## Screening films with (010) faces for a given electron affinity

The task is to find, among 12 films with (010) faces, one with an electron affinity within 0.10 eV of 3.22 eV. Each candidate requires a separate PBE calculation in GPAW. Before the calculations reported here, each structure was relaxed using PBEsol. Values of band gap for the candidates, from earlier calculations:

```
candidate        crystal structure                    film  band gap (eV)
LiC(010)                      Immm                   7.2 Å           2.83
Ga2AsN(010)                     Cm                  16.0 Å           1.09
Sn2TeS(010)                     Cm                   4.3 Å           1.14
PbCl2(010)                    Pnma                   9.0 Å           3.53
ZnGeN2(010)                 Pna2_1                   9.6 Å           1.68
ZnCd3HgTe5(010)                 Cm                   6.8 Å           1.47
ZrGeO4(010)                   Cmmm                  16.7 Å           1.00
PbF2(010)                     Pnma                   7.7 Å           4.36
CaMgC2N4(010)                 C2/m                   6.9 Å           3.32
V2O5(010)                        –  12 Å, O at the surface           1.12
YScIn2N4(010)                    –   9 Å, Y at the surface           1.39
Si3GeSn2(010)                 Imm2         8.3 Å, H-capped           0.69
```

Earlier results for films with (010) faces show that those with a larger band gap mostly have a smaller electron affinity. This guides the choice of the next candidate. The first run, on ZnGeN2(010), yields 4.29 eV. The value is above the target, which calls for a larger band gap. LiC(010), at 2.83 eV, gives 3.16 eV. The tolerance is met, and this crystal is the one looked for. The search took two runs.